Which of 12 crystals of space group C2 that contain sulfur has a bulk modulus of 38.38 GPa, within 3.00 GPa? The bulk modulus is calculated with SevenNet-l3i5 in SevenNet 0.13.0, one candidate at a time. We start from earlier calculations of the volume per atom. The table gives it for every candidate.

| candidate | volume per atom (Å³) |
|---|---|
| Ga2NiSe2S2 | 22.299 |
| Cs2AlGaS4 | 32.922 |
| Si4Se7S | 26.977 |
| MgGa2Se2S2 | 24.587 |
| Sc4SeS2O3 | 16.546 |
| Sn4Se7S | 33.987 |
| Si2Te3S | 32.764 |
| SiGeS2O2 | 19.644 |
| SiGe3S8 | 24.365 |
| In2Cu2SeS3 | 22.596 |
| Sc4Se2SO3 | 17.024 |
| HfSn3Se2S6 | 25.117 |

The choice is guided by earlier results. For crystals of space group C2 that contain sulfur, a larger volume per atom mostly means a lower bulk modulus.

The search begins with Si4Se7S. The result is 18.26 GPa. Below target. We move to a smaller volume per atom and calculate Ga2NiSe2S2, at 22.299 Å³. This gives 37.82 GPa. Its result meets the target of 38.38 GPa. This crystal is the answer.